**Finding the share of Tl replaced by Cd at which CaTl (CsCl type) reaches a target lattice parameter a**

Which share of Tl replaced by Cd gives CaTl (CsCl type) a lattice parameter a of 5.358 Å, allowing 0.005 Å? The answer comes from calculations with PBEsol, run in Quantum ESPRESSO 7.5. Runs can only be done at 0, 33.3, 66.7 and 100 %. Nothing in between is available.

A first run at 100 % gives a value of 5.336 Å. Run 1 was at an end of the available range. The value was too low. The search continues on the one remaining side. Setting 33.3 % gives 5.369 Å. A straight line through the last two runs reaches the target at about 56 %. The nearest available setting is 66.7 %, which gives 5.342 Å. Neither 33.3 % nor 66.7 %, adjacent among the available settings, gives a result within the tolerance, although their results enclose 5.358 Å. The closer of the two is 33.3 % with 5.369 Å. A linear estimate places the crossing at about 47 %.